Among 8 crystals of space group I-42d, we seek one with a mean nearest-neighbour distance of 1.62 Å (within 0.03 Å). Candidates are calculated singly, with PET-MAD-S 1.6 in UPET, until one meets this. The table below gives the mean atomic mass of each candidate, which is known in advance.

<table>
<tr><th>candidate</th><th>mean atomic mass (u)</th></tr>
<tr><td>CuInS2</td><td>60.6</td></tr>
<tr><td>GeSn2N4</td><td>52.3</td></tr>
<tr><td>CuSiP2</td><td>38.4</td></tr>
<tr><td>SiO2</td><td>20.0</td></tr>
<tr><td>GaAuSe2</td><td>106.2</td></tr>
<tr><td>CaLa2Te4</td><td>118.3</td></tr>
<tr><td>Mg2GeO4</td><td>26.5</td></tr>
<tr><td>NaPN2</td><td>20.5</td></tr>
</table>

Earlier results for crystals of space group I-42d show that those with a higher mean atomic mass mostly have a larger mean nearest-neighbour distance. This guides the choice of the next candidate.

Starting with GeSn2N4, we obtain a mean nearest-neighbour distance of 1.91 Å. That is too high, so the next candidate is a crystal with a lower mean atomic mass: Mg2GeO4, whose mean atomic mass is 26.5 u. It gives 1.82 Å. Since the value exceeds the target, the next candidate should have a lower mean atomic mass. This is SiO2, at 20.0 u, which yields 1.61 Å. The result fits the target, so this is the crystal in question. In all, three runs were made.